Among 8 crystals that contain lanthanum, we look for a band gap of 3.4 eV, give or take 0.2 eV. The candidates are calculated one after another using LDA in Elk 10.4.9. The geometries used here come from an earlier relaxation with PBEsol.

The candidates and their mean atomic mass, which is known in advance, are as follows.

| candidate | mean atomic mass (u) |
|---|---|
| La2Al3Ga3Pd2Pt2 (P-3m1) | 97.58 |
| LaScO3 (P3m1) | 46.37 |
| Cs2NaLaCl6 (Fm-3m) | 64.04 |
| Cs2LaAgCl6 (Fm-3m) | 72.53 |
| LaHg2 (P6/mmm) | 180.03 |
| LaPt2Si (R-3m) | 139.29 |
| LaCo2Si (R-3m) | 71.22 |
| LaOF (R-3m) | 57.97 |

Among crystals that contain lanthanum, a higher mean atomic mass has mostly gone with a smaller band gap in earlier results, which helps us decide what to try. The search begins with LaOF, which gives 4.2 eV. We need to come down, so we try a higher mean atomic mass: Cs2LaAgCl6 at 72.53 u, which gives 3.4 eV. With this result within the tolerance, we have found our crystal after two runs in total.